Target: a mean nearest-neighbour distance of 2.3349 Å for SrZrNi4P4 (C2/m), with a tolerance of 0.0005 Å. We vary the biaxial strain in the (100) plane and calculate each case with PBEsol in the unnamed code. Any run has to use one of -1.5, -1, -0.5 and 0 %. Settings in between are not available.

At 0 % the result is 2.3460 Å. So far the result is too high. The physics helps here: stretching a crystal usually moves its atoms apart. Following that, we run −0.5 % and obtain 2.3423 Å. From the last two runs, a straight line gives about −1.50 %. Closest available is −1.5 %, which gives 2.3352 Å. That is inside the tolerance. No further runs are needed.